Target shear modulus within a set of crystals of space group C2/m

This section searches 11 crystals of space group C2/m for one with a shear modulus of 146 GPa within 5 GPa. Each candidate's shear modulus is calculated in turn with PET-OMAD-S, using UPET 0.3.1. The candidates and their formation energy, as obtained in earlier calculations, are tabulated below.

| candidate | formation energy (eV/atom) |
|---|---|
| GeSn3Se2S6 | −0.362 |
| NbAs2 | −0.582 |
| Ag2SbPS4 | −0.080 |
| Hf3Ti2WN6 | −1.610 |
| Ta2Nb2V3N7 | −1.167 |
| ZrHfAu4 | −0.628 |
| Ti6CN5 | −1.822 |
| Hf3Ti2TaN6 | −1.798 |
| Mg5Te3Se2 | −0.983 |
| Pb6Te3Se2S | −0.445 |
| TaPd5 | −0.443 |

The choice is guided by earlier results for crystals of space group C2/m, in which a higher formation energy usually accompanies a lower shear modulus. A first calculation, for Ag2SbPS4, returns 28 GPa. Since the result is below the target, Ta2Nb2V3N7 is chosen next for its lower formation energy of −1.167 eV/atom. Its result is 105 GPa. A straight line through the two most recent results gives an estimated formation energy of −1.746 eV/atom for the target. Hf3Ti2TaN6, whose formation energy of −1.798 eV/atom is the nearest available, gives 149 GPa. With this the search is complete after three runs: this is the crystal required.